The aim is to find the biaxial strain in the (001) plane at which Co3Ir (Cmmm) has a strain normal to the plane of -0.9 %, to within 0.2 %. The runs use PBEsol in the unnamed plane-wave code. The available settings are -3, -1.5, +1.5 and +3 %, and no others.

We start at -3 % and get 2.0 %.

The value so far is too high. Since a crystal that is stretched in a plane usually gets thinner across it, the next setting to try is +1.5 %. It gives -0.8 %.

Good enough. The search is finished.